The search looks among 13 crystals of two elements for one with an effective electron mass of 0.381 mₑ, to within 0.020 mₑ. Candidates are calculated one after the other with PBE in GPAW 26.7.0. The geometries come from an earlier relaxation with PBEsol.

The following values of minimum direct gap come from earlier calculations on the candidates.

```
candidate,structure,minimum direct gap (eV)
BN,wurtzite,8.35
Ga2O3,Ia-3,2.70
Nb2O5,C2/m,2.90
BaTe,rock salt,1.88
LiCl,rock salt,6.50
Si11Ge,P3m1,0.91
SiC,zinc blende,4.61
SnC,P3m1,0.86
SiS2,C2,2.40
AlP,wurtzite,2.41
ZnO,wurtzite,0.79
Al2O3,C2/m,4.97
ZnS,wurtzite,2.29
```

In earlier results for crystals of two elements, minimum direct gap and effective electron mass have mostly risen together, a larger minimum direct gap going with a larger effective electron mass. This helps decide which candidate to try.

1. The calculation for LiCl, the first candidate, gives 0.466 mₑ.
2. To bring the value down, a crystal with a smaller minimum direct gap is chosen: Al2O3, at 4.97 eV. It gives 0.380 mₑ.

This crystal is the one that was looked for, so the search ends after two runs.